The question was which of 14 crystals that contain oxygen has a mean nearest-neighbour distance of 1.6416 Å, to within 0.0200 Å. I calculated the mean nearest-neighbour distance for one candidate at a time with LDA in CP2K. We already have the mean atomic mass for all of them, as listed here.

<table>
<tr><th>candidate</th><th>mean atomic mass (u)</th></tr>
<tr><td>V2ZnCdO7 (C2)</td><td>35.6</td></tr>
<tr><td>ZrO2 (rutile)</td><td>41.1</td></tr>
<tr><td>Ag2BiAsO6 (R3)</td><td>59.6</td></tr>
<tr><td>ZnCu3O4 (Pmmm)</td><td>40.0</td></tr>
<tr><td>InCuO2 (R-3m)</td><td>52.6</td></tr>
<tr><td>ZrSi3O8 (P3m1)</td><td>25.3</td></tr>
<tr><td>Zn5CdO6 (Cm)</td><td>44.6</td></tr>
<tr><td>TiPb3O6 (P4/mmm)</td><td>76.5</td></tr>
<tr><td>In3Ag5O4 (C2/m)</td><td>79.0</td></tr>
<tr><td>FeO (zinc blende)</td><td>35.9</td></tr>
<tr><td>Pb2Sb2O5 (P-3m1)</td><td>82.0</td></tr>
<tr><td>InGaZnO4 (Imma)</td><td>44.8</td></tr>
<tr><td>Sc2GaInO6 (P-6m2)</td><td>37.0</td></tr>
<tr><td>Mg3Zn2O5 (R-3m)</td><td>28.4</td></tr>
</table>

For crystals that contain oxygen, previous results suggest that where the mean atomic mass is higher, the mean nearest-neighbour distance is mostly larger too. I let that guide the search.

Pb2Sb2O5 was calculated first and gave a mean nearest-neighbour distance of 2.3839 Å.

Too high, so I moved to a crystal with a lower mean atomic mass, namely ZrSi3O8 (25.3 u), which gave 1.6285 Å.

So this is the crystal in question, and the search ended after two runs.